We ask at which pressure the lattice parameter a of GaInSbAs (R3m) reaches 4.3015 Å, within 0.0090 Å, and answer this with PBE calculations in VASP. Runs are available at 0, 2, 4 and 6 GPa and at no other settings.

Our first calculation was done at 0 GPa. It yields 4.3867 Å. The value so far is too high. Since pressure usually shortens the lattice parameters, the next run moved to 2 GPa, which gave 4.3290 Å. The result moved toward the target without reaching it, so the next run goes further, to 4 GPa. It yields 4.2815 Å. We could not find a setting within the tolerance of the target. The neighbouring settings 2 GPa and 4 GPa give results on either side of 4.3015 Å, and 4 GPa is the closer one at 4.2815 Å. A linear estimate between them reaches the target near 3.2 GPa.